Searching crystals of space group R32 for a chosen band gap

Among 12 crystals of space group R32, we calculate the band gap of one candidate at a time with PBE0@PBE in GPAW, looking for one within 0.2 eV of 7.5 eV. These calculations start from structures that had already been relaxed with another method, PBEsol. To guide the search, the mean atomic mass of each candidate is listed below:

| candidate | mean atomic mass (u) |
|---|---|
| ZnSnO3 | 46.4 |
| RbLiTa2O6 | 55.0 |
| Al3GaO6 | 24.7 |
| MgSiO3 | 20.1 |
| LaYGa2O6 | 46.3 |
| SrZrGa2O6 | 41.4 |
| BaZrGa2O6 | 46.4 |
| CaZrGa2O6 | 36.7 |
| InBiO3 | 74.4 |
| YAl2InO6 | 35.4 |
| RbBe2BO3F2 | 22.3 |
| Hf2ZnHgO6 | 71.9 |

For crystals of space group R32, earlier results show that mean atomic mass and band gap tend to move in opposite directions: a higher mean atomic mass mostly means a smaller band gap. We use this to pick the next candidate.

MgSiO3 goes first, and its band gap comes out at 7.8 eV. The result is above the target, so we turn to a crystal with a higher mean atomic mass, namely RbBe2BO3F2 (22.3 u), which gives 8.7 eV. With RbBe2BO3F2, the value moved away from the target rather than toward it. The mean atomic mass is a guide, not the whole answer, so we carry on. We are above the target. So we look for a higher mean atomic mass. YAl2InO6, at 35.4 u, gives 4.7 eV. The last two results, joined by a straight line, reach the target at a mean atomic mass of about 26.2 u. Among the remaining crystals, Al3GaO6 is nearest with 24.7 u, giving 7.4 eV. So this is the crystal we set out to find, and it took four runs to get there.